**The biaxial strain in the (10-10) plane at which ScAlIn2O6 (R3) attains a chosen minimum direct gap**

Using VASP with B3LYP, we looked for the biaxial strain in the (10-10) plane at which ScAlIn2O6 (R3) attains a minimum direct gap of 4.608 eV, accepting results within 0.010 eV. Structural relaxation was carried out separately, with r2SCAN, ahead of these calculations. Runs are available at -1.2, 0, +1.2 and +2.4 % and at no other settings.

At 0 %, the starting point, the result is 4.562 eV. This is too low, and a single run does not tell us which way to go, so we made a second run at +2.4 %. It gives 4.358 eV. That step moved away from the target, so we turned around and tried -1.2 %, which yields 4.612 eV. This is within the tolerance of the target value, so the search ends here after three runs.